We look for the pressure at which the maximum zone-centre phonon frequency without LO shift of Pd3Se2 (R32) reaches 159 cm⁻¹ within 3 cm⁻¹, and answer this with MACE-MPA-0 calculations in MACE 0.3.16. The available settings are 0, 2.5, 5, 7.5 and 10 GPa, and no others.

Our first run uses 0 GPa and returns 141 cm⁻¹.
A first result below the target at the outermost setting leaves only one direction open. The search therefore turns to 5 GPa and finds 165 cm⁻¹.
The target lies between the results at 0 GPa and 5 GPa, so we try 2.5 GPa, which lies between them, and obtain 152 cm⁻¹.
No available setting meets the target. The neighbours 2.5 GPa and 5 GPa bracket 159 cm⁻¹, yet both miss it by more than the tolerance. 5 GPa comes closest, at 165 cm⁻¹, and linear interpolation places the target near 3.8 GPa.